Our task is to find, among 10 crystals of 5 elements, a crystal whose maximum zone-centre phonon frequency without LO shift is 971.16 cm⁻¹, within 30.00 cm⁻¹. We use MACE-MPA-0 in MACE 0.3.16 and calculate one candidate after another. The table below lists the volume per atom for each candidate, taken from earlier calculations.

| candidate | volume per atom (Å³) |
|---|---|
| HfNbSiGeO8 (I-4m2) | 11.33 |
| BaZrHfSnO6 (R3m) | 15.21 |
| Mg2Cd2SiGeO8 (Imm2) | 11.40 |
| BaSrFeBiSe6 (F-43m) | 28.87 |
| TaReWAsP2 (Cm) | 14.94 |
| AlGa3InSbAs4 (Cm) | 26.01 |
| BaSrRuPbO6 (I-4) | 15.30 |
| SrLi8CdB4O12 (P2/m) | 10.70 |
| AlIn2BSbAs3 (Cm) | 25.36 |
| KCaNbPbO6 (F-43m) | 14.34 |

Here is a helpful pattern from earlier results: among crystals of 5 elements, the maximum zone-centre phonon frequency without LO shift mostly falls as the volume per atom rises. So we let the volume per atom guide our choice.

We begin with KCaNbPbO6, and the result is 787.61 cm⁻¹. The value is below the target. We move to a smaller volume per atom and pick HfNbSiGeO8, with 11.33 Å³, which gives 951.14 cm⁻¹. That is the crystal we wanted. The search ends here.